### Solution: a crystal among crystals that contain bismuth with a set minimum direct gap

Which of 11 crystals that contain bismuth has a minimum direct gap of 0.54 eV, within 0.06 eV? The minimum direct gap is calculated with revPBE+D3(BJ) in CP2K, one candidate at a time. The table below lists the mean nearest-neighbour distance of every candidate, taken from earlier calculations.

```
candidate            mean nearest-neighbour distance (Å)
BiTeCl (P6_3mc)                                    2.990
BiClO (P4/nmm)                                     2.592
AuBiCl4 (Cmmm)                                     2.693
Rb3Bi (Fm-3m)                                      3.913
K3Bi (Fm-3m)                                       3.697
TlBiI4 (Cmmm)                                      3.130
AgBiTeSe (R3m)                                     2.807
BiIO (P4/nmm)                                      2.696
Cs2LiBiBr6 (P4/mmm)                                2.989
NaBiSe2 (R-3m)                                     2.945
Bi2Te2S (R3m)                                      2.962
```

The choice is guided by earlier results for crystals that contain bismuth, in which a larger mean nearest-neighbour distance mostly comes with a smaller minimum direct gap. First, AuBiCl4 is calculated. The result is 0.93 eV. The value exceeds the target, which points to a crystal with a larger mean nearest-neighbour distance. NaBiSe2 has 2.945 Å, and its calculation gives 1.26 eV. Contrary to expectation, the result for NaBiSe2 lies further from the target. The mean nearest-neighbour distance is only a rough guide, and we continue. Since the value is too high, we choose TlBiI4, whose mean nearest-neighbour distance is larger, at 3.130 Å. Its result is 1.03 eV. Since the value is too high, we choose K3Bi, whose mean nearest-neighbour distance is larger, at 3.697 Å. Its result is 0.53 eV. No further crystals need to be checked, since this one is within the tolerance of the target.